The biaxial strain in the (001) plane at which the in-plane stress of La2MgTiO6 (P2_1/c) reaches 3.635 GPa, within 0.800 GPa, is determined from PBE calculations performed with VASP 6.6.1. Calculations were restricted to -3, -1.5, +1.5 and +3 %.

The search is started at -3 %, where -8.527 GPa is obtained. +1.5 % was tried next, because the value so far was too low and more stretching needs more tensile stress. It gave 3.725 GPa. The target of 3.635 GPa is thus met within the tolerance, and no further runs were required. An interpolated setting of about +1.47 % is obtained for a value of exactly 3.635 GPa.